Finding the biaxial strain in the (001) plane that gives TiO2 (I4_1/amd) a chosen static permittivity

At which biaxial strain in the (001) plane does the static permittivity of TiO2 (I4_1/amd) reach 41, within 1? Calculations with PBEsol in VASP answer this. The possible settings are -2, -1, 0 and +1 %. Values between them were not calculated.

The first run, at 0 %, gives 49. The result is too high. A second run at -1 % shows the direction. It gives 41. The value is within the tolerance of the target, so the search stopped.